Selecting one of the crystals of space group Pm by its effective electron mass

Among 11 crystals of space group Pm, we look for one with an effective electron mass of 0.61 mₑ within 0.02 mₑ. The effective electron mass is calculated for one candidate at a time with LAK in VASP.

Earlier calculations provide the band gap for every candidate. The following table collects these values.

```
candidate,band gap (eV)
AlIn3N4,0.95
BaTiSnPbO6,2.98
Al5Ga2In3As10,1.22
AlIn3As4,0.73
K2GeSnCl6,3.41
Na2AsPH8O10,4.94
GaIn2BN4,1.16
Sc2ZnSnN4,1.40
Ga2InBN4,1.87
AlGa2BN4,3.67
ScZnAlSnN4,1.43
```

Earlier results for crystals of space group Pm show that those with a larger band gap mostly have a larger effective electron mass. This guides the choice among the candidates.

The first calculation, for AlIn3As4, gives 0.06 mₑ. Since the value is too low, Ga2InBN4 is taken next for its larger band gap of 1.87 eV. The result is 0.20 mₑ. This result is too low, so the next candidate should have a larger band gap. It is BaTiSnPbO6, with a band gap of 2.98 eV, and gives 0.60 mₑ. This value is within the tolerance. The search ends with this crystal, after three runs.